### Finding a crystal with the wanted band gap among crystals that contain indium

We search 8 crystals that contain indium for one with a band gap of 1.59 eV, within 0.10 eV, and calculate each candidate in turn with HSE03 in VASP 6.6.1. A relaxation with r2SCAN provides the crystal structures for these calculations.

The table lists the mean atomic mass of each candidate, which is already known.

| candidate | mean atomic mass (u) |
|---|---|
| Al3InO6 (Cm) | 29.18 |
| GaInSbP3 (P3m1) | 66.54 |
| InGaZnO4 (Imma) | 44.85 |
| AlGaInP3 (P3m1) | 50.74 |
| ScAl6Ga4InN12 (P1) | 32.03 |
| Al3InAs4 (Amm2) | 61.93 |
| GaInP2 (P-4m2) | 61.62 |
| In2SbP (P3m1) | 95.59 |

The choice of candidates follows earlier results for crystals that contain indium, in which those with a higher mean atomic mass mostly show a smaller band gap.

Our first calculation, for InGaZnO4, yields 3.13 eV. We need a lower result, so we take GaInSbP3, with a higher mean atomic mass of 66.54 u. The calculation gives 0.00 eV. Fitting a straight line to the last two results gives about 55.52 u for the mean atomic mass. The closest candidate left is AlGaInP3 (50.74 u), which yields 1.79 eV. Too high, so we pick GaInP2, with a higher mean atomic mass of 61.62 u, and get 1.61 eV. This is the crystal we look for, and no further candidates are needed.